### Choosing the pressure to tune the density of Cu3Pt (Cu3Au type)

Question: which pressure gives Cu3Pt (Cu3Au type) a density of 13.238 g/cm³, to within 0.040 g/cm³? Runs with LAMMPS 22 Jul 2025 at the MEAM level settle it. The possible settings are 0, 3, 6, 9 and 12 GPa, and no others.

A first calculation at 0 GPa yields 12.591 g/cm³. 3 GPa is run next, because the value is too low and pressure raises the density. It gives 12.821 g/cm³. A straight line through the last two runs reaches the target near 8.4 GPa. The nearest available setting, 9 GPa, gives 13.237 g/cm³. That is within tolerance, so no further run is needed. The search took three runs.